### Search across crystals of the CsCl type for a given melting point

Which of the 13 crystals of the CsCl type has a melting point of 1106.17 K, to within 60.00 K? The melting point is calculated for one candidate at a time with PBEsol in VASP 6.6.1. A machine-learned potential gave a first melting point, which was then corrected to PBEsol.

For reference, the table below lists the bulk modulus of every candidate, taken from earlier calculations.

```
candidate  bulk modulus (GPa)
YHg                     74.25
ZrOs                   228.69
YAu                     96.30
CaCd                    36.31
CaPd                    62.99
InRh                   175.11
ScPt                   150.89
AlRu                   220.56
ZrRu                   199.49
SrHg                    33.29
CaHg                    42.64
MgAg                    72.92
AlRh                   212.94
```

The search draws on a trend seen in earlier results for crystals of the CsCl type, where a higher bulk modulus mostly comes with a higher melting point.

1. The calculation for CaPd, the first candidate, yields a melting point of 1012.28 K.
2. Too low. The next choice is YHg, whose bulk modulus of 74.25 GPa is higher, and it yields 1617.15 K.
3. The result lies above the target. We therefore move to a lower bulk modulus and try MgAg (72.92 GPa), which gives 1098.03 K.

As this falls within the tolerance, the search ends with this crystal after three runs.